## Which biaxial strain in the (0001) plane gives Al2AsP (R3m) the density we want?

We want to know at which biaxial strain in the (0001) plane the density of Al2AsP (R3m) comes to 3.07 g/cm³, allowing 0.01 g/cm³ either way. r2SCAN+D3(BJ) calculations in GPAW will tell us. The settings you can choose from are -1, -0.5, 0, +0.5 and +1 %, and nothing in between can be run.

The calculation at 0 % comes out at 3.09 g/cm³. At this point the result is too high, and stretching a crystal usually lowers its density. The search therefore continues with +0.5 %, which yields 3.07 g/cm³. This is within the tolerance, so the search ends here.